Runs with PBEsol in GPAW 26.7.0 are used to find the pressure at which the density of Li3P (P6_3/mmc) equals 1.77 g/cm³ within 0.01 g/cm³. Calculations are available only at the following settings: 0, 3, 6, 9 and 12 GPa.

The search begins at 0 GPa, with a result of 1.47 g/cm³.

The value so far is too low. Since pressure raises the density, the next run moves to 6 GPa, which gives 1.65 g/cm³.

From the last two runs, a linear estimate gives about 10.0 GPa. The closest available setting, 9 GPa, yields 1.73 g/cm³.

The last step did not go far enough. At 12 GPa the result is 1.80 g/cm³.

Between the neighbouring settings 9 GPa and 12 GPa the result passes the target value of 1.77 g/cm³, but neither lies within the tolerance. The best available setting is 12 GPa, which gives 1.80 g/cm³. Interpolating linearly puts the target at about 10.7 GPa.

For reference, the runs are repeated below in the sequence in which they were performed.

| pressure (GPa) | density (g/cm³) |
|---|---|
| 0 | 1.47 |
| 6 | 1.65 |
| 9 | 1.73 |
| 12 | 1.80 |